**Matching a target mean nearest-neighbour distance within crystals of three elements**

Among 10 crystals of three elements, we look for a mean nearest-neighbour distance of 2.299 Å, within 0.030 Å, and run PET-OMat-S in UPET on one candidate at a time.

The table lists the mean atomic mass of each candidate, which is already known.

```
candidate  structure  mean atomic mass (u)
InFePd6       P4/mmm                   101
ScInO3      P6_3/mmc                    42
Ti4CN3        P4/mmm                    31
Si2GePb5          Cm                   146
Mn4Co3Ni      P4/mmm                    57
NaMoO3          R-3c                    33
Hf2SiN4           Cc                    63
Ta4CrC5         R-3m                    84
LaScIr4        F-43m                   159
Ta2VN3        Pmn2_1                    76
```

The search draws on earlier results for crystals of three elements, in which the mean nearest-neighbour distance is mostly larger where the mean atomic mass is higher.

The first candidate is Si2GePb5, and its mean nearest-neighbour distance comes out as 2.764 Å.

Too high. The next candidate, Ta4CrC5, has a lower mean atomic mass (84 u) and yields 2.192 Å.

From a linear estimate, the target lies at a mean atomic mass of about 96 u. Among the candidates left, InFePd6 is closest with 101 u, giving 2.748 Å.

The search rule, applied to the results so far, puts the mean atomic mass of the wanted crystal between 84 u and 101 u. No remaining candidate has a mean atomic mass in that window, so the screening stops here. The nearest value comes from Ta4CrC5, with 2.192 Å.